**Matching a target Young's modulus within a set of crystals that contain aluminium**

We want to find which of 13 crystals that contain aluminium has a Young's modulus of 103.3 GPa, within 8.0 GPa. We calculate the Young's modulus for one candidate at a time with PET-OMAD-S in UPET.

Each candidate's mean nearest-neighbour distance is known from earlier calculations. The values are as follows.

| candidate | structure | mean nearest-neighbour distance (Å) |
|---|---|---|
| AlGaIn4As2P4 | Cm | 2.454 |
| AlGa7As5P3 | Cm | 2.391 |
| HfNbAl6 | Cmmm | 2.730 |
| Al2Cu | antifluorite | 2.480 |
| TiNb4AlC2 | P-6m2 | 2.354 |
| Al6AsN5 | P31m | 1.941 |
| Sc3AlGaIn3N8 | Cm | 2.185 |
| Al6SbAs2P3 | P3m1 | 2.414 |
| Al5Cu6 | C2/c | 2.443 |
| AlB5P6 | Cm | 1.987 |
| AlIn2SbAs2 | Cm | 2.560 |
| Al3Ga3As5N | P31m | 2.223 |
| Ti2AlB6 | R-3m | 1.935 |

For crystals that contain aluminium, earlier results link a larger mean nearest-neighbour distance to a lower Young's modulus in most cases, and this guides the choice. The search opens with Al6AsN5, which gives 225.1 GPa. This is above the target, so we pick a crystal with a larger mean nearest-neighbour distance next: Al3Ga3As5N, with a mean nearest-neighbour distance of 2.223 Å. It gives 106.1 GPa. The search stops here, after two runs, because this crystal meets the target closely enough.